This search uses HSE06@PBE in GPAW to find the strain along [100] under uniaxial stress at which PbSbS2Br (C2/m) reaches a band gap of 1.990 eV within 0.009 eV. Before these calculations, the structures had been relaxed with another method, PBEsol. The calculations can only be run at the following settings: -1, 0, +1 and +2 %.

Our first calculation is at +1 %. The result is 1.932 eV. This is too low, and a single run does not tell us which way to go. So we make a second run, at −1 %, which gives 1.801 eV.

A linear estimate from the last two runs puts the target at roughly +1.9 %. The nearest setting available is +2 %, and the run there yields 1.989 eV. The value is within the tolerance, which completes the search after three runs.